Goal: find the share of Hg replaced by Zn at which the lattice parameter a of Mg2Hg2Te3Se (Pmm2) reaches 4.433 Å, within 0.010 Å. Calculations with PBE in VASP. The available settings are 0, 25, 50, 75 and 100 %, and no others can be run.

At 50 % the result is 4.504 Å. Too high, and the direction is not yet known. Second run at 75 %: 4.452 Å.

Moving further in the same direction, to 100 %: 4.403 Å. The search ends without a match. The target of 4.433 Å falls between the results for 75 % and 100 %, two neighbouring settings, and both miss the tolerance. 75 % comes closest, with 4.452 Å. Linear interpolation puts the target near 85 %.